## Adjustment of pressure toward a set lattice parameter a for AgInTe2 (I-42d)

At which pressure does the lattice parameter a of AgInTe2 (I-42d) come to 6.386 Å, within 0.004 Å? This was answered with PBEsol calculations in the unnamed plane-wave code. Runs were possible only at 0, 0.5, 1, 1.5 and 2 GPa.

A first calculation at 0 GPa returned 6.431 Å. The last value came out too high. As pressure usually shortens the lattice parameters, the appropriate side was clear, and 0.5 GPa produced 6.407 Å.

A straight line through the last two runs reached the target at about 0.94 GPa. The nearest available setting, 1 GPa, gave 6.385 Å. This was close enough to 6.386 Å to end the search. In total it took three runs.